CaF2 (fluorite): biaxial strain in the (001) plane required for a specified maximum zone-centre phonon frequency without LO shift

Calculations with PBEsol in GPAW are used to find the biaxial strain in the (001) plane at which CaF2 (fluorite) has a maximum zone-centre phonon frequency without LO shift of 325.98 cm⁻¹, within 0.50 cm⁻¹. Calculations can be performed at 0, +1.5, +3 and +4.5 % only.

The search starts at 0 %, where the result is 318.83 cm⁻¹.

With the first run at an end of the range and its value too low, only one direction is left to explore. The workflow continues with +3 %: 326.05 cm⁻¹. The target of 325.98 cm⁻¹ is met within the tolerance after two runs.